Calculations with PBEsol in SIESTA are used to find out at which biaxial strain in the (001) plane the mean nearest-neighbour distance of BP (zinc blende) equals 1.9793 Å, within 0.0010 Å. Only the following settings are available for runs: 0, +0.75, +1.5 and +2.25 %.

The run at 0 % comes first and gives 1.9712 Å. Here stretching a crystal usually moves its atoms apart. With the value so far too low, that places the next run at +1.5 %, and the result there is 1.9862 Å. A straight line through the last two runs reaches the target at about +0.81 %. The nearest available setting is +0.75 %, which gives 1.9787 Å. The value falls within the tolerance, so no further runs are needed. In all, the search took three runs.